Finding the biaxial strain in the (0001) plane that sets the density of In5Sb2As2P (R3m)

At what biaxial strain in the (0001) plane does the density of In5Sb2As2P (R3m) reach 5.47 g/cm³, to within 0.02 g/cm³? We answer this with calculations using PBE in VASP. Only the settings -3, -1.5, 0, +1.5 and +3 % can be computed. Intermediate values are not available.

A first calculation at +3 % yields 5.02 g/cm³.

Our value is too low at this stage. Since stretching a crystal usually lowers its density, the next setting to try is +1.5 %, and it gives 5.13 g/cm³.

The straight line through the last pair of points crosses the target at about -3.1 %, so the next run is at -3 %, the nearest setting. It yields 5.47 g/cm³.

We are within the tolerance, so the search is complete.